This search goes through 11 crystals that contain phosphorus until one reaches an effective hole mass of 0.224 mₑ within 0.050 mₑ. Calculations use r2SCAN+D3(BJ) in GPAW, one candidate at a time. For each candidate, the band gap is already known from previous calculations:

```
candidate,structure,band gap (eV)
Al3InAs2P2,P3m1,1.25
PHF2,P2_12_12_1,3.37
Ga3BP4,P-43m,1.37
In3AsP2,Imm2,0.75
AlGaSbP,Pmm2,0.63
BaP2H4O4,Ccce,5.50
SiPCl,Cc,0.94
SbPO4,P2_1/m,4.62
PI3,P6_3,2.22
AuSbP2Se6,C2,1.26
PCl2,P-1,2.58
```

Previous results for crystals that contain phosphorus show band gap and effective hole mass rising together in most cases, with a larger band gap usually paired with a larger effective hole mass. This guides the selection.

We start with PCl2. Its effective hole mass comes out as 1.327 mₑ. Too high. The next candidate, AlGaSbP, has a smaller band gap of 0.63 eV and gives 0.201 mₑ. It is the crystal that was looked for, found after two runs.